Calculations with rigid-ion Morse, run in LAMMPS 22 Jul 2025, are used to locate the strain along [100] under uniaxial stress at which the volume per atom of MgSiO3 (C2/c) comes to 11.05 Å³, with a tolerance of 0.01 Å³. Calculations are available at -0.5, 0, +0.5 and +1 % and at no other settings.

The first run, at +1 %, gives 11.10 Å³. So far the result is too high. It is known that stretching a crystal usually gives it more volume, and this points the search toward 0 %. The value there is 11.04 Å³. The target of 11.05 Å³ is thereby met within the tolerance, after two runs in all.